For Ba2TiVS6 (P-3m1), we search for the biaxial strain in the (0001) plane that gives a maximum atomic spin moment of 0.24 μB within 0.01 μB, calculating each setting with PBE in Quantum ESPRESSO 7.5. Keep in mind that calculations are available only at -2, -1, 0, +1 and +2 %, so the answer has to be one of these settings.

At 0 %, the first calculation yields 0.20 μB. Too low. To learn which direction helps, we make a second run at +1 % and obtain 0.15 μB. A straight line through the last two runs reaches the target at about -0.8 %. The nearest available setting is -1 %, which gives 0.25 μB. The target is met within the tolerance, and the search is complete.

Below, the runs described above are listed in the order in which they were carried out.

| strain (%) | max. spin moment of an atom (μB) |
|---|---|
| 0 | 0.20 |
| 1 | 0.15 |
| -1 | 0.25 |